Problem: which of 8 crystals that contain phosphorus has a bulk modulus of 86 GPa, within 2 GPa? The bulk modulus is calculated with SevenNet-0 in SevenNet 0.13.0, one candidate at a time.

For each candidate, the volume per atom is already available from previous calculations:

| candidate | volume per atom (Å³) |
|---|---|
| In5Sb3P2 (I-4m2) | 32.3 |
| In4As3P (P3m1) | 28.7 |
| Ga3In3As5P (P1) | 26.0 |
| TaNb2P3 (P-3m1) | 16.3 |
| AlGa3InP5 (Imm2) | 21.8 |
| Al4AsP3 (P-43m) | 21.5 |
| SrLi2MgP2O8 (P-3) | 11.1 |
| Ga7As2P3N2 (Cm) | 18.9 |

The choice is guided by earlier results for crystals that contain phosphorus: in these, a larger volume per atom mostly comes with a lower bulk modulus.

For Ga3In3As5P, the first candidate, the calculated bulk modulus is 51 GPa. Too low, so a smaller volume per atom is chosen: Al4AsP3, at 21.5 Å³. Result: 86 GPa. This is the crystal that was looked for. The search took two runs.